Finding a crystal with a given minimum direct gap among films that contain barium

In this example we search among 16 films that contain barium. The goal is a minimum direct gap of 2.53 eV, within 0.08 eV. We run PBEsol calculations in VASP, one candidate after another. For each candidate, the mean nearest-neighbour distance has been calculated before. These values are collected below.

<table>
<tr><th>candidate</th><th>crystal structure</th><th>film</th><th>mean nearest-neighbour distance (Å)</th></tr>
<tr><td>BaS(110)</td><td>rock salt</td><td>20.2 Å</td><td>3.11</td></tr>
<tr><td>BaAg2SnSe4(010)</td><td>I222</td><td>7.4 Å</td><td>2.62</td></tr>
<tr><td>BaCd2Sb2(10-11)</td><td>–</td><td>7 Å, Ba at the surface</td><td>2.92</td></tr>
<tr><td>BaSrHgAs2(11-20)</td><td>P3m1</td><td>9.2 Å</td><td>2.84</td></tr>
<tr><td>BaZnO2(10-10)</td><td>P3_121</td><td>17.0 Å</td><td>2.08</td></tr>
<tr><td>BaPbTe2(110)</td><td>–</td><td>10 Å, Pb at the surface</td><td>3.20</td></tr>
<tr><td>Ba2ZnO3(001)</td><td>C2/c</td><td>18.7 Å</td><td>2.17</td></tr>
<tr><td>BaAg2S2(11-20)</td><td>P-3m1</td><td>6.5 Å</td><td>2.61</td></tr>
<tr><td>BaLa2ZrO6(001)</td><td>P2_1/c</td><td>6.0 Å</td><td>2.13</td></tr>
<tr><td>BaSnO2(010)</td><td>P2_1/c</td><td>10.9 Å</td><td>2.20</td></tr>
<tr><td>Ba2Bi2Se3O2(010)</td><td>C2/m</td><td>4.2 Å</td><td>2.37</td></tr>
<tr><td>Ba2TlPCl2(11-20)</td><td>P-6m2</td><td>6.7 Å</td><td>2.96</td></tr>
<tr><td>BaTa2O6(100)</td><td>Pbam</td><td>9.1 Å</td><td>2.00</td></tr>
<tr><td>Ba2PbAs2(100)</td><td>Cmc2_1</td><td>8.9 Å</td><td>2.94</td></tr>
<tr><td>Ba2PbSe3(001)</td><td>–</td><td>9 Å, Ba at the surface</td><td>3.09</td></tr>
<tr><td>BaZrS3(11-20)</td><td>P3m1</td><td>4.5 Å</td><td>2.49</td></tr>
</table>

Here is a useful pattern from earlier results. Among films that contain barium, the minimum direct gap is mostly smaller when the mean nearest-neighbour distance is larger. This guides the search.

1. First we calculate BaS(110). The result is 1.61 eV.
2. This result is too low. So we pick a crystal with a smaller mean nearest-neighbour distance. We choose BaAg2SnSe4(010), whose mean nearest-neighbour distance is 2.62 Å. It gives 1.32 eV.
3. The result for BaAg2SnSe4(010) moved away from the target. This goes against the rule of thumb. So the mean nearest-neighbour distance is not all that counts. We continue the search. With the result below the target, we turned to BaLa2ZrO6(001), whose mean nearest-neighbour distance of 2.13 Å is smaller, and found 2.87 eV.
4. A linear estimate from the last two results places the target near a mean nearest-neighbour distance of 2.24 Å. The closest remaining candidate is BaSnO2(010), at 2.20 Å, giving 1.92 eV.
5. The result is below what we want. We turn to Ba2ZnO3(001), which has a smaller mean nearest-neighbour distance of 2.17 Å. Its calculation gives 2.50 eV.

This crystal fits. The search is over.